**CaO (rock salt): finding the pressure that gives the wanted transverse speed of sound**

The question here is which pressure gives CaO (rock salt) a transverse speed of sound of 5.203 km/s, within 0.009 km/s. I calculated it with LDA in VASP 6.6.1. Runs are possible at 0, 4, 8, 12 and 16 GPa and at no other settings.

I began with 4 GPa and got 5.065 km/s. That is too low, and one run does not show which way to go, so I tried 12 GPa. It gives 5.184 km/s.

Still short of the target in the same direction. At 16 GPa the result is 5.227 km/s. The search ends without a match. The target of 5.203 km/s lies between the results for 12 GPa and 16 GPa, which are neighbouring settings, but neither is within the tolerance. The closest is 12 GPa, with 5.184 km/s. A straight line between the two results reaches the target at about 13.8 GPa.